## On the share of Ge replaced by Si needed for a given density in PdPtGe2 (Pmc2_1)

Which share of Ge replaced by Si gives PdPtGe2 (Pmc2_1) a density of 10.6 g/cm³, within 0.1 g/cm³, is determined here by calculations with LDA in SIESTA. Runs could be performed at 0, 25, 50, 75 and 100 % and at no other settings.

Starting at 50 %, the value obtained is 11.0 g/cm³.

This is too high, and one run does not show which way to go, so a second run is made at 75 %. It gives 10.6 g/cm³.

The result falls within the tolerance, which concluded the search.